On the biaxial strain in its plane needed for a given band gap in InBiSe3 (single layer)

At which biaxial strain in its plane does the band gap of InBiSe3 (single layer) reach 1.089 eV, within 0.008 eV? Calculations with PBEsol in VASP answer this. Runs could be performed at 0, +0.75, +1.5 and +3 % and at no other settings.

The first run, at +0.75 %, gives 1.051 eV. This is too low, and one run does not show which way to go, so a second run is made at +1.5 %. It gives 1.012 eV. The last two runs, joined by a straight line, point to about +0.02 %. The closest available setting, 0 %, gives 1.092 eV. The result falls within the tolerance, which concluded the search.